## Search among crystals of space group Fm-3m for a target Young's modulus

Among 9 crystals of space group Fm-3m, one with a Young's modulus of 207.77 GPa is sought. The tolerance is 4.00 GPa. Candidates are calculated one after another with PET-MAD-S 1.6 in UPET.

Earlier calculations give the mean nearest-neighbour distance for every candidate. They are listed below.

| candidate | mean nearest-neighbour distance (Å) |
|---|---|
| Y6Tl2SiC | 2.695 |
| Ba2YTaO6 | 2.218 |
| Cs2CdPbF6 | 2.457 |
| Cs2CdPbCl6 | 2.890 |
| Li3Mg | 3.007 |
| Cs2CaZnBr6 | 2.899 |
| Cs2CdPbI6 | 3.267 |
| Sr6BiSbN2 | 2.815 |
| Cs2CdPbBr6 | 3.042 |

Within crystals of space group Fm-3m, the Young's modulus is mostly lower where the mean nearest-neighbour distance is larger. This rule from earlier results directs the search.

Candidate 1 is Y6Tl2SiC, with a Young's modulus of 107.88 GPa. This is below the target. The next crystal is Ba2YTaO6, whose mean nearest-neighbour distance of 2.218 Å is smaller. It gives 207.50 GPa. The tolerance is met. The search ends after two runs.